Runs with PBEsol in Quantum ESPRESSO are used to find the biaxial strain in its plane at which Sn2TeS (single layer) reaches a minimum direct gap of 0.80 eV. A deviation of up to 0.02 eV is accepted. The structures used here come from an earlier relaxation with PBE. Calculations are available only at 0, +1, +2 and +4 %.

The first run is at 0 %. It gives 0.64 eV. The first run used an extreme setting. Its value was too low. Only settings on one side remain. The next run uses +1 %. It gives 0.69 eV.

The straight line through the last two points gives +3.2 %. The nearest possible setting is +4 %. There the value is 0.84 eV. The runs at +1 % and +4 % lie on either side of the target. A run at +2 % follows. Its result is 0.74 eV. No setting meets the tolerance. The target of 0.80 eV falls between the results for +2 % and +4 %. These two settings are neighbours. +4 % comes closest, at 0.84 eV. Linear interpolation puts the target at about +3.2 %.